Which of 10 cadmium-doped crystals has a maximum gap near the Fermi level of 2.734 eV, within 0.100 eV? The maximum gap near the Fermi level is calculated for one candidate at a time with PBEsol in GPAW 26.7.0.

The table below lists the change in volume per atom of each candidate, taken from earlier calculations.

| candidate | crystal structure | defect | change in volume (%) |
|---|---|---|---|
| Al2InP3 | P3m1 | Cd-doped, cell of 24 atoms | −0.5 |
| CsLi2Cl3 | Cmcm | Cd-doped, cell of 24 atoms | 6.7 |
| Sr3AlO4F | I4/mcm | Cd-doped, cell of 36 atoms | 3.2 |
| GaAgTe2 | I-42d | Cd-doped, cell of 32 atoms | 0.7 |
| LiGaSe2 | P-4m2 | Cd-doped, cell of 32 atoms | 2.4 |
| AlAs | zinc blende | Cd-doped, cell of 32 atoms | 1.0 |
| Li2S | antifluorite | Cd-doped, cell of 48 atoms | 2.5 |
| Al2BP3 | P3m1 | Cd-doped, cell of 24 atoms | 0.7 |
| Al4C3 | R-3m | Cd-doped, cell of 28 atoms | 2.3 |
| Al3Ga2InAs6 | Cm | Cd-doped, cell of 24 atoms | 1.2 |

For cadmium-doped crystals, earlier results point to a trend: a larger change in volume per atom mostly comes with a larger maximum gap near the Fermi level. The choice of candidates follows it. For Cd-doped AlAs, the first candidate, the result is 1.285 eV. This is too low, so a crystal with a larger change in volume per atom comes next: Cd-doped Li2S, whose change in volume per atom is 2.5 %. It gives 2.784 eV. That is close enough to 2.734 eV, so the search stops after two runs.